We searched for the pressure that gave TiSi5N8 (I-4) a lattice parameter a of 6.460 Å, within 0.003 Å. The calculations used LDA in the unnamed code. We could run the calculations at 0, 3, 6 and 9 GPa and at no other settings.

A first run at 0 GPa came out at 6.521 Å. So far the result was too high. It is known that pressure usually shortens the lattice parameters. That pointed to 6 GPa as the next setting. The run gave 6.479 Å. We drew a straight line through the last two results. It hit the target near 8.7 GPa. We ran the closest setting, 9 GPa, and got 6.461 Å. The target was 6.460 Å, and this result fell within the tolerance. The search ended.

The runs were as follows, in order.

| pressure (GPa) | a (Å) |
|---|---|
| 0 | 6.521 |
| 6 | 6.479 |
| 9 | 6.461 |